Which of 15 crystals of three elements has a bulk modulus of 191.75 GPa, within 9.00 GPa? To answer this, candidates are calculated one after another using PBE in the unnamed code. Earlier calculations give the following values of volume per atom for the candidates.

```
candidate         volume per atom (Å³)
Cd3Te2Se (P3m1)                   34.0
K2WCl6 (Fm-3m)                    27.8
Ta4Si3C (Pm-3m)                   15.6
NiCu6Pt (Fm-3m)                   12.4
ZnBe3O4 (I-42m)                    8.1
TaW3Si8 (I4/mmm)                  13.9
TiNiO3 (R-3)                      10.2
GeC2O6 (C2)                        9.3
NbOsO4 (Cmmm)                     11.4
ScGaN2 (P3m1)                     13.2
Na7LiSe4 (P-43m)                  25.8
MnFeNi6 (Fm-3m)                   11.3
LiNbO3 (R3c)                      10.9
IrWO4 (P2_1/c)                    11.3
RbTe2O6 (Fd-3m)                   16.2
```

In earlier work on crystals of three elements, those with a larger volume per atom were mostly found to have a lower bulk modulus. Candidates are picked with this in mind. First to be calculated is K2WCl6, with a bulk modulus of 12.38 GPa. The result lies below the target. The next choice, GeC2O6, has a smaller volume per atom of 9.3 Å³ and gives 121.43 GPa. This is too low, so a crystal with a smaller volume per atom comes next: ZnBe3O4, whose volume per atom is 8.1 Å³. It gives 184.69 GPa. This is the crystal that was sought, and the search ends here.